**Screening of crystals of space group P3m1 that contain phosphorus for a given density**

The goal is a crystal with a density of 4.682 g/cm³, within 0.090 g/cm³. The candidates are 15 crystals of space group P3m1 that contain phosphorus. We compute them one after another with SevenNet-0 in SevenNet.

We list the candidates together with their known mean atomic masses.

| candidate | mean atomic mass (u) |
|---|---|
| AlIn2AsP2 | 65.58 |
| In6AsP5 | 76.56 |
| Li3LaBiP | 66.61 |
| Li3LaSbP | 52.08 |
| InBPN | 42.65 |
| GaIn3P4 | 67.26 |
| Ga3P2N | 47.52 |
| AlBPN | 20.69 |
| GaAlP2 | 39.66 |
| AlGa3In2P6 | 54.30 |
| AlTlAsP | 84.31 |
| Ga2SbP | 73.05 |
| In4As3P | 89.38 |
| Ga3SbP2 | 65.48 |
| Zr4Hf2P5C | 74.06 |

Earlier results for crystals of space group P3m1 that contain phosphorus show that a higher mean atomic mass mostly goes with a higher density. This trend guides the choice of candidates. The search begins with Li3LaBiP. Its density is 5.202 g/cm³. Since the value is above the target, we try AlGa3In2P6, with a lower mean atomic mass of 54.30 u. This gives 3.991 g/cm³. A linear estimate from the last two results suggests a mean atomic mass near 61.32 u. The closest remaining candidate is Ga3SbP2, with 65.48 u. Its result is 4.667 g/cm³. It matches 4.682 g/cm³ within the tolerance. The search ends after three runs.